Among 14 crystals of three elements, one was sought whose minimum direct gap came to 4.52 eV, to within 0.20 eV. The candidates were calculated one by one with TASK, using GPAW 26.7.0. The calculations started from structures that had already been relaxed with r2SCAN.

The table below lists the mean atomic mass of the candidates, which was known before the search began.

```
candidate                  mean atomic mass (u)
Sr2SeS (P4/mmm)                              72
Ga4SbP3 (P-43m)                              62
CsGeI3 (cubic perovskite)                   117
Al2Ga3As5 (Imm2)                             64
B2SbAs (P-4m2)                               55
ZrPdSn (half-Heusler)                       105
B2AsP (P-4m2)                                32
KSnI3 (cubic perovskite)                    108
KIrS2 (P-3m1)                                74
B3AsP2 (P3m1)                                28
Si3GeO8 (P2/m)                               24
LiTaO3 (R-3c)                                47
SiGeO4 (Cmmm)                                27
Cs3TeF (Pm-3m)                              109
```

Among crystals of three elements, a higher mean atomic mass had mostly gone with a smaller minimum direct gap in earlier results. The choice of candidates followed this trend.

The first candidate was Si3GeO8, whose minimum direct gap came out at 5.80 eV. This was too high, so a crystal with a higher mean atomic mass was taken next: LiTaO3, whose mean atomic mass was 47 u. It gave 4.38 eV. With this, the crystal in question had been found, and the search concluded.